For ZnCdSe2 (R3m), the thickness of a film with (11-20) faces yielding a band gap of 1.57 eV to within 0.05 eV is sought. PBE calculations with the unnamed code are used for this purpose. Calculations were restricted to 4.2, 8.4, 12.6 and 16.8 Å.

A value of 1.31 eV results from the initial calculation at 12.6 Å. The result is too low. Since a single run does not indicate which direction to take, a further calculation at 16.8 Å is made, yielding 1.16 eV. The last step went in the wrong direction, so 8.4 Å, on the other side, is tried next, giving 1.54 eV. The result falls within the tolerance, and the search was terminated at this point.